Biaxial strain in the (100) plane and the volume per atom of TiNb2N3 (Immm)

PET-OMat-S calculations in UPET 0.3.1 locate the biaxial strain in the (100) plane that gives TiNb2N3 (Immm) a volume per atom of 10.2 Å³, within 0.1 Å³. We can run calculations only at -3, -1.5, 0, +1.5 and +3 %.

At +1.5 %, the first run yields 10.7 Å³. The current result is too high, and stretching a crystal usually gives it more volume. The search therefore tries 0 % next and obtains 10.6 Å³. We need to go further in the same direction and run -1.5 %, which returns 10.4 Å³. A linear estimate from the last two results points to roughly -3.0 %, so the next run goes to -3 %, the closest available setting, and returns 10.2 Å³. This lies within the tolerance around the target of 10.2 Å³, so the search stops after four runs.